Search among crystals that contain scandium for a wanted minimum optical phonon frequency

The task was to find which of 9 crystals that contain scandium had a minimum optical phonon frequency of 26 cm⁻¹, within 4 cm⁻¹. The minimum optical phonon frequency was calculated with rev-vdW-DF2 in CP2K for one candidate at a time. The bulk modulus of each candidate was already known from earlier calculations and is listed below.

```
candidate          bulk modulus (GPa)
ScGeBiTe4 (R3m)                    36
ScSbTeSe2 (R3m)                    40
ScInN2 (R-3m)                     185
ScGe2SbTe5 (R3m)                   31
Sc2Te2Se (R-3m)                    32
ScNbN2Cl2 (P-6m2)                  57
Sc4GeTe7 (P-3m1)                   33
ScNbBr2N2 (P-6m2)                  57
ScInN2 (P3m1)                     132
```

Among crystals that contain scandium, earlier results indicated that the minimum optical phonon frequency was mostly higher where the bulk modulus was higher. The search was guided by this.

ScInN2 (P3m1) was taken first, and its minimum optical phonon frequency came out at 117 cm⁻¹. The result was above the target, and we moved to a lower bulk modulus with ScGe2SbTe5 (31 GPa), which gave 25 cm⁻¹. That result matched 26 cm⁻¹ within the tolerance, so the search stopped after two runs.